### Mean nearest-neighbour distance of HfNiSi2 (Pmn2_1) as a function of biaxial strain in the (001) plane

Calculations with PBEsol in VASP were used to find the biaxial strain in the (001) plane that brings the mean nearest-neighbour distance of HfNiSi2 (Pmn2_1) to 2.4400 Å within 0.0010 Å. Calculations are available only at 0, +0.5, +1 and +1.5 %.

A first run was made at +1.5 %. It gives 2.4574 Å.

It is known that stretching a crystal usually moves its atoms apart. As the value so far is too high, the next run used +0.5 % and yielded 2.4435 Å.

The last step went in the right direction but not far enough, so the next run was made further on, at 0 %. It gives 2.4370 Å.

The results at the neighbouring settings 0 % and +0.5 % enclose the target of 2.4400 Å, and both miss it by more than the tolerance. The closest value, 2.4370 Å, belongs to 0 %. Linear interpolation places the target near +0.23 %.